Screening films that contain germanium by minimum direct gap

To find which of 14 films that contain germanium reaches a minimum direct gap of 4.144 eV within 0.200 eV, calculations with r2SCAN+rVV10 in the unnamed code are made candidate by candidate.

The mean nearest-neighbour distance of each candidate is known from earlier calculations and is listed below.

| candidate | crystal structure | film | mean nearest-neighbour distance (Å) |
|---|---|---|---|
| TiGeO4(100) | Cmmm | 9.6 Å | 1.851 |
| SrGeF6(001) | Fm-3m | 12.6 Å | 1.864 |
| Cu2GeSe2S(100) | Cmc2_1 | 17.3 Å | 2.278 |
| HfNiGe(110) | half-Heusler | 8.2 Å | 2.437 |
| HfGeO4(101) | I4_1/a | 13.2 Å | 1.816 |
| K2Ge2Pb2O7(10-10) | P-3 | 15.0 Å | 1.957 |
| TiNiGe(110) | half-Heusler | 7.9 Å | 2.359 |
| Cu2GeTeS2(100) | Imm2 | 7.8 Å | 2.276 |
| ZrGe2O6(10-10) | P-31m | 12.7 Å | 1.860 |
| SiGeN2O(010) | Cm | 6.0 Å | 1.675 |
| ZnGeO3(001) | Pnma | 10.0 Å | 1.895 |
| SiGeO4(110) | I4_1md | 6.5 Å | 1.755 |
| SiGe2Pb3C6(10-10) | P31m | 5.2 Å | 1.870 |
| Sc2GeTe3Se(010) | Imm2 | 14.5 Å | 2.712 |

Since earlier results for films that contain germanium show a larger mean nearest-neighbour distance mostly going with a smaller minimum direct gap, the candidates are chosen accordingly.

The first candidate is K2Ge2Pb2O7(10-10), and its minimum direct gap comes out as 2.887 eV. Since the result is too low, the next candidate has a smaller mean nearest-neighbour distance. This is HfGeO4(101), at 1.816 Å, and it gives 4.179 eV. Since this is within the tolerance of the target value, this crystal is the one that was looked for, found after two runs.